Finding the pressure that gives MgCu2SiO4 (P-3m1) a chosen lattice parameter a

For MgCu2SiO4 (P-3m1), the task is to find the pressure at which the lattice parameter a equals 2.9184 Å to within 0.0040 Å. The runs below are PBE calculations done in Quantum ESPRESSO 7.5. You may choose only among 0, 3, 6 and 9 GPa, since no other settings can be run.

At 0 GPa, the first run gives a value of 2.9497 Å. We know that pressure usually shortens the lattice parameters. With the current value too high, this points to 3 GPa as the next setting, which gives 2.9209 Å. This meets the tolerance, and the search finishes.